Finding the strain along [0001] under uniaxial stress at which TaNbN2 (P-6m2) reaches a target transverse strain

Calculations with PBE in VASP are used to determine the strain along [0001] under uniaxial stress at which the transverse strain of TaNbN2 (P-6m2) equals 0.17 %, within a tolerance of 0.03 %. The setup permits calculations at -2, -1, +1 and +2 %, and no other values can be chosen.

At +2 %, the calculation yields −0.33 %. It is known that a crystal that is stretched in one direction usually shrinks across it. With the present value too low, the search therefore continues with +1 %, and the result is −0.17 %.

A linear estimate from the last two runs places the target near −1.1 %. We therefore run at −1 %, the closest setting available, and obtain 0.17 %. Since this is within the tolerance, the search is complete.